### Tuning the density of ZrO2 (P4_2/nmc) by share of Zr replaced by Sn

Target: density of 6.13 g/cm³ for ZrO2 (P4_2/nmc), within 0.06 g/cm³. Setting to vary: share of Zr replaced by Sn. Calculations with PBEsol in the unnamed code. We can compute at 0, 25, 50, 75 and 100 % and at no other settings.

First run at 50 %: 6.67 g/cm³.

Over the target. A second setting is needed, 75 %. Result is 6.99 g/cm³.

A line through the last two points hits the target near 8 %. Closest option is 0 %. Got 6.15 g/cm³.

This is within the tolerance of the target. The search ends.